This search covers 11 crystals of space group P6_3. It seeks a band gap of 4.09 eV (tolerance 0.20 eV) and calculates it with PBEsol in Quantum ESPRESSO 7.5 for one candidate at a time. Earlier calculations give the following mean nearest-neighbour distance for the candidates.

| candidate | mean nearest-neighbour distance (Å) |
|---|---|
| Si3Sb4 | 2.6252 |
| LiNbO3 | 1.9261 |
| AgIO3 | 1.9615 |
| InIO3 | 2.2239 |
| YH3O3 | 1.1835 |
| CuIO3 | 1.8820 |
| SiGeO4 | 1.6380 |
| SiCO4 | 1.4140 |
| KAlSiO4 | 1.8299 |
| CsNaBeF4 | 1.8618 |
| RbNaBeF4 | 1.8349 |

Among crystals of space group P6_3, a larger mean nearest-neighbour distance has mostly gone with a smaller band gap in earlier results, and the choice follows this.

1. The search starts with Si3Sb4, which gives 0.00 eV.
2. That is too low, so a crystal with a smaller mean nearest-neighbour distance is next: AgIO3, at 1.9615 Å. It gives 2.03 eV.
3. Joining the last two results by a straight line points to a mean nearest-neighbour distance of about 1.2880 Å. Among the rest, YH3O3, at 1.1835 Å, is closest. Its result is 4.02 eV.

This is the crystal the search was for, and no further candidate is checked.